### Screening crystals that contain yttrium for a given shear modulus

Among 11 crystals that contain yttrium, which one has a shear modulus of 105 GPa, within 5 GPa? PET-OMat-S calculations in UPET are run for one candidate at a time.

The mean nearest-neighbour distance of each candidate is known from earlier calculations. The table lists them.

| candidate | mean nearest-neighbour distance (Å) |
|---|---|
| Y2AlN3 (I4/mmm) | 2.1267 |
| Y4Mg2Ni2CuAg (Amm2) | 2.7905 |
| YInN2 (Pm) | 2.3689 |
| YSc2GaN4 (P1) | 2.1380 |
| Y4CdAs4S (R3m) | 2.7184 |
| YTi3N4 (Pm-3m) | 2.2177 |
| YScN2 (C2/m) | 2.3034 |
| YMn2Sb2 (P-3m1) | 2.7856 |
| YScAlN3 (Pmmm) | 2.1938 |
| YScAl8In2N12 (Cm) | 1.9482 |
| YClO (P4/nmm) | 2.5329 |

For crystals that contain yttrium, earlier results indicate that the shear modulus is mostly lower where the mean nearest-neighbour distance is larger. The search uses this to decide which candidate to try. The first candidate is Y4Mg2Ni2CuAg. Its shear modulus is 22 GPa. The result is below the target. YScN2 has a smaller mean nearest-neighbour distance (2.3034 Å) and is tried next. It gives 126 GPa. By a straight line through the two latest results, the target lies near a mean nearest-neighbour distance of 2.4018 Å. YInN2 is closest among the rest, at 2.3689 Å, and gives 82 GPa. No match found. Going by the results so far and the search rule, the wanted crystal should have a mean nearest-neighbour distance from 2.3034 Å to 2.3689 Å. No untried candidate has a mean nearest-neighbour distance in this range. The closest result was 126 GPa, for YScN2.